### Finding a crystal with a given c-axis phonon-limited resistivity at 300 K among crystals of two elements

Here the question is which of 13 crystals of two elements reaches a c-axis phonon-limited resistivity at 300 K of 4.2 μΩ cm, give or take 1.0 μΩ cm. The c-axis phonon-limited resistivity at 300 K is computed for one candidate at a time, with PBEsol in the unnamed code. Earlier calculations provide the Drude plasma energy of all candidates, listed here.

```
candidate	structure	Drude plasma energy (eV)
TiAl3	I4/mmm	4.245
PtSb	NiAs type	6.479
TiW2	I4/mmm	6.429
NbSi2	I4/mmm	5.332
CuO	P4_2/mmc	3.716
TiAl	WC type	4.696
PtSn	NiAs type	7.285
Ti2C	R-3m	3.682
Al4Cu	I4/m	9.804
Ir3Mo	P-6m2	6.679
W3Mo	P4/mmm	7.700
CuPt3	P-6m2	7.415
Ni4Mo	I4/m	3.242
```

Earlier results for crystals of two elements show that those with a higher Drude plasma energy mostly have a lower c-axis phonon-limited resistivity at 300 K, and we use this to guide the choice. The search begins with Ir3Mo, for which the c-axis phonon-limited resistivity at 300 K is 19.1 μΩ cm. This is too high, so we move to a crystal with a higher Drude plasma energy: CuPt3, with 7.415 eV. It gives 12.2 μΩ cm. From a straight line through the two most recent results, the target corresponds to a Drude plasma energy of about 8.268 eV. The closest remaining crystal is W3Mo (7.700 eV), with a result of 5.3 μΩ cm. The result lies above the target, so we pick Al4Cu, whose Drude plasma energy of 9.804 eV is higher. Its result is 4.5 μΩ cm. This crystal therefore meets the target of 4.2 μΩ cm, and the search is complete.